Protocol: finding a chosen minimum direct gap within a set of crystals of three elements

Which of 11 crystals of three elements has a minimum direct gap of 3.50 eV, within 0.10 eV? The minimum direct gap is calculated for one candidate at a time with PBE in VASP. The following values of formation energy come from earlier calculations on the candidates.

```
candidate  structure  formation energy (eV/atom)
Ag3BrCl2       P-6m2                     -0.3969
PbGeO3           R32                     -1.1815
Sc2CdTe4         I-4                     -0.7922
CaZn3S4         Amm2                     -0.9893
ScAl2N3           Cm                     -1.4297
PtTeS          F-43m                     -0.3579
Al5As3P2         R3m                     -0.5359
ScIn3N4        P-43m                     -0.3188
MgCdTe2        P-4m2                     -0.6649
LiNbO3           R3c                     -2.6161
Si3SnO8         Pmm2                     -2.2316
```

In earlier results for crystals of three elements, those with a higher formation energy mostly had a smaller minimum direct gap. This trend is used to decide which candidate to try next. Starting with PtTeS, the calculated minimum direct gap is 0.81 eV. The value is too low. We move to a lower formation energy and take Si3SnO8 (-2.2316 eV/atom), which gives 3.07 eV. Joining the last two results by a straight line gives a formation energy of roughly -2.5881 eV/atom for the target. The nearest candidate left is LiNbO3 (-2.6161 eV/atom), and it gives 3.56 eV. This value satisfies the tolerance, and the search among the crystals stops with this one.